The question here concerns KNaSe (half-Heusler): what share of K replaced by Cs brings its density to 2.849 g/cm³, give or take 0.040 g/cm³? Calculations with r2SCAN, carried out in GPAW 26.7.0, provide the answer. For this question we are restricted to runs at 0, 25, 50, 75 and 100 %.

A first calculation at 0 % returns 2.426 g/cm³.

With the first setting at the end of the range giving a value that is too low, there is only one direction left in which to look. The search therefore continues with 50 %, which yields 2.874 g/cm³.

The result is close enough to the target value of 2.849 g/cm³ to fall within the tolerance, and the search is complete after two runs.